### Selecting from crystals of three elements a crystal with a wanted band gap

Exercise: which of 10 crystals of three elements has a band gap of 3.05 eV, within 0.10 eV? The band gap is calculated with PBEsol+D3 in GPAW, one candidate at a time. From earlier calculations, the candidates have the following values of volume per atom.

| candidate | structure | volume per atom (Å³) |
|---|---|---|
| LiMgBi | half-Heusler | 24.957 |
| AlB3N4 | Amm2 | 6.974 |
| Ba4SeS3 | Pm-3m | 32.265 |
| CsNa2Bi | Heusler | 32.687 |
| Na2SiO3 | Cmc2_1 | 12.739 |
| AlGa2P3 | Cc | 20.298 |
| In2BiAs | P-4m2 | 31.887 |
| InCuO2 | P6_3/mmc | 13.477 |
| AlGa2As3 | I-4m2 | 22.633 |
| GaInTe2 | P-3m1 | 31.364 |

Guide: in earlier results for crystals of three elements, the band gap is mostly smaller where the volume per atom is larger.

The search begins with AlGa2As3, giving 0.92 eV.

Too low, so the next pick has a smaller volume per atom: AlB3N4, 6.974 Å³, giving 3.04 eV.

Its value matches 3.05 eV within the tolerance, so this is the crystal looked for.